# The pressure at which PbSb2O6 (R-3m) reaches a target minimum direct gap

Which pressure yields a minimum direct gap of 2.33 eV (within 0.01 eV) for PbSb2O6 (R-3m)? We answer with PBE calculations in Quantum ESPRESSO. The set of possible settings consists of 0, 1.5, 3 and 4.5 GPa and nothing in between.

A first run at 0 GPa returns 2.26 eV. Since the first run sits at the end of the range and falls short, the next step goes the only way left. We try 1.5 GPa and obtain 2.32 eV. We accept this result, since it falls within the tolerance around the target 2.33 eV. The search ends after two runs.